We look for a crystal with a Debye temperature of 296.0 K, give or take 10.0 K, among 13 crystals of the CsCl type. The calculations use optB88-vdW in CP2K and are done for one candidate at a time. We start from known values. The mean nearest-neighbour distance of each candidate has been calculated before, and the table shows the results.

\begin{tabular}{lr}
\hline
candidate & mean nearest-neighbour distance (Å) \\
\hline
YCd & 3.244 \\
YZn & 3.091 \\
RuSi & 2.556 \\
InNi & 2.740 \\
TaNb & 2.865 \\
WMo & 2.745 \\
YAg & 3.147 \\
AlRu & 2.602 \\
TiRu & 2.665 \\
HfZn & 2.861 \\
ScAg & 2.973 \\
LaAg & 3.325 \\
HfRu & 2.802 \\
\hline
\end{tabular}

Earlier calculations on crystals of the CsCl type show that the Debye temperature mostly decreases as the mean nearest-neighbour distance increases. This rule, which we apply only to crystals of the CsCl type, guides the choice.

1. For the first candidate, HfZn, we obtain a Debye temperature of 255.4 K.
2. The result is below the target. The next candidate should have a smaller mean nearest-neighbour distance, so we take WMo (2.745 Å) and obtain 398.4 K.
3. From a straight line through the last two results we estimate a mean nearest-neighbour distance of 2.828 Å. The nearest candidate left is HfRu, with 2.802 Å, giving 343.7 K.

At this point the search stops without a match. From the results so far and the rule that guided the search, the crystal we want should have a mean nearest-neighbour distance between 2.802 Å and 2.861 Å, yet none of the untried candidates falls in that range. The closest result came from HfZn, with 255.4 K.